Which of the 10 crystals of space group R-3m that contain tin reaches a volume per atom of 25.8 Å³, within 0.7 Å³? To answer this, GFN1-xTB calculations in tblite are run for one candidate at a time.

The table below lists the mean atomic mass, already known, for each candidate.

| candidate | mean atomic mass (u) |
|---|---|
| SiGe2Sn | 73.01 |
| Si5SnN8 | 26.51 |
| GeSn | 95.67 |
| Si3Sn2 | 64.33 |
| GeSn4 | 109.49 |
| SiSn4 | 100.58 |
| Ge3SnC4 | 48.08 |
| Si4Sn | 46.21 |
| Ge3Sn2 | 91.06 |
| Ge2Sn3 | 100.28 |

For crystals of space group R-3m that contain tin, earlier results point to a link: a higher mean atomic mass usually comes with a larger volume per atom. The search uses this as a guide.

1. The first candidate is Si4Sn, with a volume per atom of 23.7 Å³.
2. Too low. Next comes Ge3SnC4, whose mean atomic mass is higher, at 48.08 u, and its result is 13.4 Å³.
3. With Ge3SnC4, the result moves away from the target, so the mean atomic mass cannot be all that matters. The search proceeds. Since the result is below the target, the next candidate has a higher mean atomic mass. The choice is GeSn (95.67 u), which gives 28.6 Å³.
4. Linear estimation from the last two results suggests a mean atomic mass of about 86.90 u. With 91.06 u, Ge3Sn2 is the nearest candidate left. It yields 27.5 Å³.
5. Too high. Next comes SiGe2Sn, whose mean atomic mass is lower, at 73.01 u, and its result is 25.6 Å³.

Its value matches the target of 25.8 Å³ within the tolerance, so the search ends here.